Which of 13 crystals that contain germanium has a band gap of 7.02 eV, within 0.20 eV? We calculated the band gap one candidate at a time with B3LYP in VASP. We took structures that had already been relaxed with r2SCAN. Below, each candidate is shown with its known mean atomic mass.

```
candidate         mean atomic mass (u)
Cd2SiGeAs4 (I-4)                  78.2
GeO2 (P6_222)                     34.9
Sc2HfGeO7 (Cm)                    41.2
Ge8Se5S3 (C2/m)                   67.0
SiGeO4 (P2_1)                     27.5
ScGe3H3O6 (R3m)                   27.8
YGe3H3O6 (R3m)                    31.2
ZnAg2GeTe4 (I-4)                 108.0
Si3GeC4 (P-43m)                   25.6
Si5Ge (P3m1)                      35.5
Si2GeO6 (C2)                      25.0
Zr3Ge3N8 (C2)                     43.1
GeSn2N4 (P2_1/m)                  52.3
```

For crystals that contain germanium, earlier results show a smaller band gap mostly where the mean atomic mass is higher, so this trend guides the search.

For ScGe3H3O6, the first candidate, the band gap is 3.50 eV.

Since the result is too low, we chose Si2GeO6, whose mean atomic mass is lower at 25.0 u, and obtained 7.06 eV.

The target, 7.02 eV, is thus matched within the tolerance, and the search ends with this crystal after two runs.